For In2BiBr (Imm2), the question is which biaxial strain in the (001) plane brings the mean nearest-neighbour distance to 2.9595 Å, within 0.0010 Å. This is answered by calculations with PBEsol in the unnamed code. Runs are limited to 0, +0.75, +1.5 and +2.25 %, and no intermediate settings are available.

At 0 %, the starting point, the result is 2.9477 Å. Physically, stretching a crystal usually moves its atoms apart. As the value so far is too low, the next run was made with +1.5 %, which yields 2.9602 Å. The target value is thus reached within the tolerance, and the search ends at this point.